Here we search for the share of I replaced by Br that gives Ti2I3Cl3 (Pm) a volume per atom of 26.5 Å³, with a tolerance of 0.3 Å³, by running PBE+D3(BJ) calculations in VASP 6.6.1. Runs are available at 0, 33.3, 66.7 and 100 % and at no other settings.

We start at 33.3 % and get 28.6 Å³. That is too high. With one run we cannot yet tell which way to go, so we try 66.7 % next and get 27.0 Å³.

We moved in the right direction, just not far enough. At 100 % we get 25.6 Å³. No setting reaches the target within the tolerance. The target of 26.5 Å³ lies between the results for the neighbouring settings 66.7 % and 100 %, but neither result is close enough. The closest is 66.7 %, with 27.0 Å³. A straight line between the two results reaches the target at about 79 %.